## Worked example: the biaxial strain in the (0001) plane at which Na6S5O (P31m) reaches a given density

For Na6S5O (P31m) we seek the biaxial strain in the (0001) plane that brings its density to 2.015 g/cm³, allowing a tolerance of 0.006 g/cm³. The calculations are run with PET-OMAD-S in UPET. It should be borne in mind that the computations are limited to 0, +1.2, +2.4 and +3.6 %.

Starting at 0 %, the result is 2.096 g/cm³.

It is known that stretching a crystal usually lowers its density. With the present result too high, that points us towards +1.2 %, and the calculation there gives 2.057 g/cm³.

The straight line through the last pair of points crosses the target at about +2.5 %, so the next run is at +2.4 %, the nearest setting. It yields 2.017 g/cm³.

We are within the tolerance, so the search is complete.